For Ti2TaNbCo8 (R3m), we want the pressure at which its volume per atom equals 12.14 Å³ within 0.02 Å³. Runs with PET-OMat-S in UPET settle this. Calculations were possible only at 0, 2.5, 5 and 7.5 GPa.

We start at 7.5 GPa, which gives 12.01 Å³. The value so far is too low. Since pressure lowers the volume per atom, the next setting should lie on the side that corrects this, so we try 5 GPa, which gives 12.14 Å³. That is close enough to the target of 12.14 Å³, and the search stops after two runs.